### Searching over the biaxial strain in the (010) plane for a target mean nearest-neighbour distance in LaScS3 (Pnma)

For LaScS3 (Pnma), which biaxial strain in the (010) plane gives a mean nearest-neighbour distance of 2.5676 Å, to within 0.0009 Å? Calculations with PBEsol, run in VASP 6.6.1, will tell us. Calculations are possible at -2.25, -1.5, -0.75 and 0 %, but not at any setting in between.

At 0 %, the first calculation gives 2.5859 Å. The current value is too high, and stretching a crystal usually moves its atoms apart. This points towards -1.5 %, where the result is 2.5760 Å.

A straight line through the last two runs reaches the target at about -2.77 %. The nearest available setting is -2.25 %, which gives 2.5682 Å. This result is close enough to the target, so no further runs are needed.

The following table gathers the runs described above, listed in the order they were done.

| strain (%) | mean nearest-neighbour distance (Å) |
|---|---|
| 0 | 2.5859 |
| -1.5 | 2.5760 |
| -2.25 | 2.5682 |